Dependence of the density of CdSiSbN (P3m1) on pressure

This search addresses the pressure at which CdSiSbN (P3m1) attains a density of 5.44 g/cm³ (tolerance 0.01 g/cm³), using GPAW 26.7.0 at the r2SCAN level. The search was confined to the discrete settings 0, 0.5, 1 and 1.5 GPa.

An initial run at 0.5 GPa yields 5.48 g/cm³.

The current value was too high. Given that pressure raises the density, a run at 0 GPa was carried out, and 5.44 g/cm³ was found. With this value, the target of 5.44 g/cm³ is reached within the tolerance after two runs, and the search was stopped.